ZrS2 (P2_1/c): the share of S replaced by Se that gives a chosen lattice parameter c

At which share of S replaced by Se does the lattice parameter c of ZrS2 (P2_1/c) come to 6.514 Å? The tolerance is 0.006 Å. Runs are done with r2SCAN in the unnamed code. Calculations can be done for 0, 37.5, 62.5, 75 and 100 % and for no other settings.

The first run is at 62.5 %. It gives 6.533 Å. The value lies above the target. A second run at 100 % should show the direction. It gives 6.682 Å. The change was in the wrong direction. A run at 0 %, on the other side, gives 6.384 Å. A straight line through the last two runs reaches the target at about 44 %. The nearest available setting is 37.5 %. It gives 6.517 Å. This lies within the tolerance. The search ends.